Targeting a given shear modulus within crystals of space group P3m1

Among 8 crystals of space group P3m1, a crystal with a shear modulus of 29.5 GPa, within 1.0 GPa, was sought. The shear modulus was calculated for one candidate at a time with PET-OMAD-S in UPET 0.3.1.

The candidates and their mean nearest-neighbour distances, as obtained in earlier calculations, are as follows.

| candidate | mean nearest-neighbour distance (Å) |
|---|---|
| ZrTa2MoC2 | 2.173 |
| Ge7C | 2.272 |
| In6Sb2AsP3 | 2.607 |
| InAu2Sb3 | 2.671 |
| Mg3Zn3TeS5 | 2.380 |
| Si2Ge | 2.374 |
| GaAlAs2 | 2.454 |
| MgBeCdS3 | 2.284 |

Earlier results for crystals of space group P3m1 show that those with a larger mean nearest-neighbour distance mostly have a lower shear modulus. This trend guided the choice of candidates.

The search starts with MgBeCdS3, which gives 20.1 GPa. This is below the target, so a crystal with a smaller mean nearest-neighbour distance was chosen next: ZrTa2MoC2, whose mean nearest-neighbour distance is 2.173 Å. It gives 77.6 GPa. Connecting the last two results by a straight line gives a mean nearest-neighbour distance of about 2.266 Å for the target. The next candidate, Ge7C (2.272 Å), gives 42.7 GPa. The search ended without a match. From the results obtained and the selection rule, the target crystal is expected to have a mean nearest-neighbour distance between 2.272 Å and 2.284 Å, but none of the untried candidates falls in this interval. The closest value was obtained for MgBeCdS3, at 20.1 GPa.